This section seeks, among 10 crystals that contain nitrogen, a crystal whose density equals 8.9 g/cm³ to within 0.3 g/cm³, with each candidate calculated in turn using LAK as implemented in VASP.

The search can draw on the mean atomic mass, known for every candidate and set out in the table below.

```
candidate,structure,mean atomic mass (u)
InN,wurtzite,64.41
InBiN2,P4/mmm,87.95
Ca2NCl,P-3m1,32.40
Al2GaB3N6,P3m1,20.01
ZrHgN2,R-3m,79.96
CrWMo2N4,P-3m1,60.47
TaWMoN3,R3,83.79
YScGaN3,Imm2,40.93
Zr2HfN3,P-3m1,67.16
TaNbN2,Pmm2,75.47
```

For crystals that contain nitrogen, earlier results indicate that a higher mean atomic mass mostly comes with a higher density. This relation is used to direct the search.

The search opens with InN, for which the density comes to 6.6 g/cm³. The result is too low, so a candidate with a higher mean atomic mass is needed, and ZrHgN2, at 79.96 u, gives 9.4 g/cm³. Drawing a straight line through the two most recent results places the target near a mean atomic mass of 77.18 u, so TaNbN2, the closest of those left at 75.47 u, is calculated next and yields 11.2 g/cm³. The result for TaNbN2 moved away from the target, contrary to the rule of thumb, which shows that the mean atomic mass is not all that counts. The search nevertheless continues. Because the value exceeds the target, Zr2HfN3 is tried next, since its mean atomic mass of 67.16 u is lower. It returns 9.1 g/cm³. This crystal thus meets the target of 8.9 g/cm³, which concludes the search.